Using optB88-vdW in CP2K, candidates from 14 crystals that contain selenium are calculated one after another until one has a Young's modulus of 35 GPa, within 3 GPa. Earlier calculations give the following volume per atom for the candidates.

| candidate | structure | volume per atom (Å³) |
|---|---|---|
| NbWSe2S2 | P3m1 | 20.490 |
| LiTaSe2 | P6_3/mmc | 18.352 |
| HfSe2 | Pa-3 | 24.108 |
| HfSe2 | P6_3/mmc | 25.783 |
| HfSnSe4 | P-3m1 | 26.489 |
| BiSbTeSe2 | R3m | 31.327 |
| CdSe | rock salt | 23.967 |
| WSnSe2S2 | P3m1 | 22.712 |
| RuSe2 | Pa-3 | 18.490 |
| Cd4TeSe3 | P-43m | 31.570 |
| Sn3Se5S | P3m1 | 26.804 |
| Cd4TeSeS2 | P4mm | 25.273 |
| ReSeS | R3m | 19.316 |
| Cd3PbSe4 | Pm-3m | 25.736 |

Among crystals that contain selenium, a larger volume per atom has mostly gone with a lower Young's modulus in earlier results, and the choice follows this. The search starts with HfSe2 (Pa-3), which gives 94 GPa. Too high. Next comes BiSbTeSe2, with a larger volume per atom of 31.327 Å³, giving 51 GPa. The result exceeds the target, so the search moves to a larger volume per atom: Cd4TeSe3 (31.570 Å³) yields 35 GPa. Target met: Cd4TeSe3 gives 35 GPa, after three runs.